Target: a mean nearest-neighbour distance of 1.6575 Å, within 0.0500 Å. Candidates: 8 crystals of space group C2/m. Method: rev-vdW-DF2 in VASP, one crystal per run.

For each candidate the mean atomic mass is known in advance. The values are as follows.

```
candidate  mean atomic mass (u)
NiH12N6O4                  9.51
MnH4Cl2O2                 17.99
MnPO3                     26.78
TaTe2                    145.38
MoN                       54.98
ReMoS4                    68.40
NbSbSe4                   88.43
Sn2TeSe                  111.00
```

For crystals of space group C2/m, previous results indicate that the mean nearest-neighbour distance mostly rises with the mean atomic mass: a higher mean atomic mass tends to mean a larger mean nearest-neighbour distance. The choice of candidate follows this trend.

Starting with NiH12N6O4, we obtain 1.1357 Å. The result falls short, so we pick MoN, with a higher mean atomic mass of 54.98 u. Its result is 2.0797 Å. The last two results, joined by a straight line, indicate a mean atomic mass of about 34.64 u. The next candidate is therefore MnPO3, whose mean atomic mass of 26.78 u is closest, and the calculation gives 1.6918 Å. That result is within the tolerance, so this crystal is the one sought.